**Picking one of the crystals of space group R3m by its volume per atom**

Out of 11 crystals of space group R3m, I wanted one whose volume per atom came to 12.9 Å³ within 0.8 Å³. I ran RPBE calculations in VASP, one candidate after another.

The table below gives the known mean atomic mass of each candidate.

\begin{tabular}{lr}
\hline
candidate & mean atomic mass (u) \\
\hline
MgCdSe2 & 73.66 \\
NbGe2Sb & 89.98 \\
YScAl2N4 & 30.48 \\
TaGe2Sb & 111.99 \\
SiGe2Sn & 73.01 \\
VGe2Sb & 79.49 \\
Mg4TeSe3 & 57.72 \\
ZnSiN2 & 30.37 \\
TiMoC & 51.94 \\
ScAl2InN4 & 33.72 \\
SiC & 20.05 \\
\hline
\end{tabular}

Among crystals of space group R3m, earlier results showed mean atomic mass and volume per atom mostly rising together: a higher mean atomic mass usually meant a larger volume per atom. This guided the choice. My first pick was MgCdSe2, with a result of 29.4 Å³. Too high, so I moved to a lower mean atomic mass and tried SiC, whose mean atomic mass is 20.05 u. The result was 10.6 Å³. A linear estimate from the previous two results put the target at a mean atomic mass near 26.61 u. Next was ZnSiN2, whose mean atomic mass of 30.37 u was the closest left, and it came out at 11.0 Å³. The result fell short, so the next pick was ScAl2InN4, which has a higher mean atomic mass (33.72 u). That gave 10.6 Å³. The step to ScAl2InN4 led away from the target, against expectation, so the mean atomic mass did not tell the whole story. The search continued. Since the value was too low, I went for TiMoC, with a higher mean atomic mass of 51.94 u. It came out at 13.0 Å³. That matched the target of 12.9 Å³ within the tolerance, which made this crystal the answer.